We search for the biaxial strain in the (100) plane that sets the mean nearest-neighbour distance of Ge2N2O (Cmc2_1) to 1.8108 Å within 0.0006 Å. Each run uses MACE-MPA-0 in MACE. Calculations are available only at -2.4, -1.2, 0, +1.2 and +2.4 %.

At 0 %, the first calculation yields 1.8037 Å. The current result is too low. It is known that stretching a crystal usually moves its atoms apart. This points to +2.4 %, which yields 1.8109 Å. With this result inside the tolerance, the search stops.